At which biaxial strain in the (0001) plane does the volume per atom of Hf2TiSe5S (P3m1) reach 24.089 Å³, within 0.030 Å³? Calculations with r2SCAN+D3(BJ) in VASP 6.6.1 answer this question. For this search, the permitted settings are 0, +0.5, +1 and +1.5 % and no others.

Starting at 0 %, the calculation yields 23.570 Å³. Because stretching a crystal usually gives it more volume, a value that is too low calls for a move toward +1 %. The run there gives 23.927 Å³.

According to a straight line through the last two runs, about +1.45 % should meet the target. The run at +1.5 %, the closest setting, gives 24.104 Å³. Since the result falls within the tolerance of the target, the search ends.